Target band gap for Ru2Ge3 (P-4c2): search over biaxial strain in the (001) plane

At which biaxial strain in the (001) plane does the band gap of Ru2Ge3 (P-4c2) come to 0.396 eV, within 0.009 eV? Calculations with LDA in VASP 6.6.1 are used to answer this. Calculations are available only at the following settings: -0.75, 0, +0.75 and +1.5 %.

At 0 %, the first run yields 0.332 eV. This is below the target, and a single run does not show which way to go, so a second run is made at +1.5 %. It gives 0.217 eV. The linear estimate from the last two runs is about -0.83 %. The run is made at -0.75 %, the nearest available setting, and gives 0.394 eV. The run at -0.75 % gives 0.394 eV, which meets the target of 0.396 eV. The search took three runs.